Among 9 crystals of three elements, we look for one whose effective hole mass equals 3.09 mₑ, within 0.10 mₑ, calculating one candidate after another with r2SCAN in VASP. Earlier calculations give the band gap of each candidate, as listed below.

| candidate | structure | band gap (eV) |
|---|---|---|
| Sc2Si2O7 | C2/m | 4.9 |
| AlIn7N8 | Pm | 0.4 |
| BaPtS3 | P6_3/mmc | 0.9 |
| Te6Br2O11 | Cmcm | 3.0 |
| ZnIn2S4 | I-4 | 2.1 |
| ZnSnO3 | R3c | 2.0 |
| NbBiO4 | P-4m2 | 0.8 |
| B3Sb2As | Imm2 | 0.8 |
| CaTeO4 | Cmcm | 3.0 |

The choice follows a trend in earlier results for crystals of three elements: where the band gap is larger, the effective hole mass is mostly larger as well. For the first candidate, ZnSnO3, the calculation yields an effective hole mass of 2.28 mₑ. This is too low, so the next candidate has a larger band gap: Te6Br2O11, at 3.0 eV. It gives 1.11 mₑ. The value for Te6Br2O11 departs from the target instead of approaching it, so the band gap alone does not guide the search reliably. Further candidates follow. Since the value is too low, the next choice is Sc2Si2O7, with a larger band gap of 4.9 eV. The calculation returns 3.06 mₑ. The search therefore ends with this crystal as the one sought.